Choosing the strain along [1-100] under uniaxial stress for a desired volume per atom in TaMoSe2S2 (P-6m2)

The volume per atom of TaMoSe2S2 (P-6m2) depends on the strain along [1-100] under uniaxial stress, and the task is to find the setting at which it equals 19.04 Å³ within 0.03 Å³. All calculations use PBE+D3(BJ) in VASP. For this question, the available settings are -1.5, 0, +1.5 and +3 %. Runs at any setting in between cannot be made.

The search begins at +3 %, where the result is 19.59 Å³. Stretching a crystal usually gives it more volume, as is known from physics. With the current value too high, this fixes the side on which the next setting lies, and +1.5 % was therefore run. Its result was 19.41 Å³. A straight line through the last two results reaches the target at about −1.6 %. The nearest available setting is −1.5 %, which gives 19.04 Å³. This result lies close enough to the target, so no further runs are needed.